**Target band gap within crystals of space group R3m**

We want a crystal with a band gap of 0.72 eV, within 0.06 eV, from a list of 9 crystals of space group R3m. Method: PBE+D4, program: VASP 6.6.1, one candidate per run. The table below gives the volume per atom of each candidate, taken from earlier calculations.

\begin{tabular}{lr}
\hline
candidate & volume per atom (Å³) \\
\hline
GaInS2 & 23.5 \\
MgCdS2 & 23.7 \\
GaInSe3 & 25.3 \\
GaSe & 24.0 \\
SiC & 10.3 \\
MgAlInO4 & 11.3 \\
GaInSe2 & 26.6 \\
ZnCdSe2 & 25.6 \\
Al2AsP & 21.5 \\
\hline
\end{tabular}

For crystals of space group R3m, past results show volume per atom and band gap mostly moving in opposite directions: a larger volume per atom, a smaller band gap. That steers the search.

The first run is GaInS2, giving 0.93 eV. Since the value exceeds the target, the next candidate is GaInSe3, whose volume per atom is larger at 25.3 Å³. Its result is 0.33 eV. From a straight line through the last two results, we'd want a volume per atom near 24.1 Å³. GaSe comes nearest (24.0 Å³) and gives 0.77 eV. That settles it: this is the crystal we were looking for.